A screen of single layers by in-plane Young's modulus

In this part we want to find which of 8 single layers has an in-plane Young's modulus of 82.0 N/m, within 4.0 N/m. The in-plane Young's modulus is calculated for one candidate at a time with PBEsol in VASP 6.6.1. Here are the mean nearest-neighbour distances of all the candidates, as found in earlier calculations.

```
candidate   mean nearest-neighbour distance (Å)
Al6Te3SeS2                               2.4514
Hf3SeS5                                  2.5343
B3P2N                                    1.5917
NbSbC2                                   2.0877
NiBr2                                    2.4982
YClO                                     2.4725
MnI2                                     2.8603
As                                       2.4575
```

Among single layers, earlier results show that a lower in-plane Young's modulus is mostly found where the mean nearest-neighbour distance is larger. This guided our choice.

The first candidate is YClO, and its in-plane Young's modulus comes out as 111.4 N/m.

This is higher than we want, so we went to MnI2, whose mean nearest-neighbour distance of 2.8603 Å is larger. We get 30.0 N/m.

From a straight line through the last two results, the target lies at a mean nearest-neighbour distance of about 2.6126 Å. The nearest candidate left is Hf3SeS5, with 2.5343 Å, giving 79.3 N/m.

That is close enough, so this is the one.